Search over biaxial strain in the (100) plane for a target volume per atom in Cu2SnPbTe4 (I-4)

At which biaxial strain in the (100) plane does Cu2SnPbTe4 (I-4) reach a volume per atom of 32.00 Å³, to within 0.01 Å³? This is settled by PBEsol calculations run in VASP 6.6.1. We can run at 0, +0.8, +1.6 and +2.4 %, with nothing in between.

Run 1, at 0 %, comes out at 31.85 Å³. Result too low at this point. It is known that stretching a crystal usually gives it more volume. Following that, +0.8 % was tried and gave 31.93 Å³. From the last two runs, a linear estimate gives roughly +1.50 %. The closest setting that can be run is +1.6 %, and it yields 32.00 Å³. This meets the tolerance. Search finished.